**Tuning the minimum direct gap of MoN2 (P6_3/mmc) by strain along [1-100] under uniaxial stress**

At which strain along [1-100] under uniaxial stress does the minimum direct gap of MoN2 (P6_3/mmc) come to 1.530 eV, within 0.006 eV? We answer this with calculations using HSE06 in VASP 6.6.1. Before these calculations, we relax the crystal structures with r2SCAN. We restrict the calculations to the settings 0, +0.8, +1.6 and +2.4 %, since the setup admits no others.

At 0 %, the first calculation yields 1.603 eV.

With the first setting at the edge of the range and its value too high, the search has only one direction to go. It proceeds to +1.6 %, which gives 1.526 eV. With this result inside the tolerance around the target of 1.530 eV, the search concludes after two runs.